**Matching a chosen ionisation energy within single layers**

The question is which of 8 single layers has an ionisation energy of 6.2 eV, to within 0.1 eV. The ionisation energy is calculated for one candidate at a time with PBE0@PBE in GPAW. The geometries used here come from an earlier relaxation with PBEsol.

For each candidate, the band gap from previous calculations is listed below.

```
candidate    band gap (eV)
GaIn5Te4Se2           2.95
PbS                   2.73
CdS                   2.33
Pb2TeSe               1.89
BaSrI2F2              6.28
Sb2O3                 4.78
GaIn3Se4              3.17
WMoO4                 2.57
```

For single layers, earlier data show a higher ionisation energy mostly accompanying a larger band gap. That trend informs which candidate comes next.

1. A first run on Pb2TeSe returns an ionisation energy of 5.0 eV.
2. The value falls short, so we pick GaIn3Se4, with a larger band gap of 3.17 eV. Result: 6.8 eV.
3. By a linear estimate the target sits at a band gap of about 2.74 eV, so the next candidate is PbS, with 2.73 eV, the nearest of those left. Result: 5.0 eV.
4. Linear estimate from the last two results: a band gap of about 3.02 eV. The closest remaining candidate is GaIn5Te4Se2, at 2.95 eV, which gives 6.3 eV.

That is the one. Four runs in all.